This search looks for the biaxial strain in the (111) plane giving BeSe (zinc blende) a volume per atom of 16.38 Å³, with a tolerance of 0.04 Å³. Each run is a PBEsol calculation in VASP. The set-up allows -3, -2, -1 and 0 % only, so any answer has to come from one of these.

At 0 % the calculation returns 16.92 Å³.

Current result too high. Physically, stretching a crystal usually gives it more volume. That points towards −1 %, which returns 16.65 Å³.

Drawing a straight line through the last two points puts the target near −2.0 %. We run the nearest available setting, −2 %, and get 16.39 Å³.

That is within the tolerance of the target, so the search stops here after three runs.